To find the share of S replaced by Te at which Li3NbS4 (P-43m) has a lattice parameter a of 6.129 Å (within 0.020 Å), I ran a series of PET-OMAD-S calculations with UPET. We can run the calculation at 0, 25, 50, 75 and 100 % and at no other setting.

Starting at 75 %, the calculation yields 6.373 Å.

That is higher than wanted. To find out in which direction to move, a second run was done at 25 %, with the result 6.123 Å. The result is within the tolerance, which ends the search after two runs.